This section determines the pressure that brings the mean nearest-neighbour distance of CaSi2 (R-3m) to 2.6117 Å within 0.0020 Å. The calculations use PBEsol in the unnamed code. The setting must come from the list 0, 1, 2 and 4 GPa, as these are the only values at which a run is possible.

We start the search at 0 GPa, which gives 2.6224 Å.

So far the value is too high. Given that pressure usually brings the atoms closer together, the search turns to 2 GPa, where the calculation yields 2.5996 Å.

Drawing a straight line through the last two results, we expect the target at about 0.9 GPa. The nearest setting we can use is 1 GPa, which yields 2.6107 Å.

Here the result reaches the target of 2.6117 Å within the tolerance, and the search ends.